### Finding the pressure that gives Ti2O (CdI2 type) a target density

The goal is the pressure that brings the density of Ti2O (CdI2 type) to 5.183 g/cm³, within 0.008 g/cm³. We calculate with PET-OMat-S in UPET. Runs exist only at the following settings: 0, 2, 4 and 6 GPa.

We start at 0 GPa and obtain 5.025 g/cm³.

The current value is too low, and pressure raises the density. The search therefore continues with 4 GPa, where it finds 5.133 g/cm³.

A straight line through the last two runs reaches the target at about 5.9 GPa. The nearest available setting is 6 GPa, which gives 5.186 g/cm³.

The target, 5.183 g/cm³, is reached within the tolerance, and the search stops.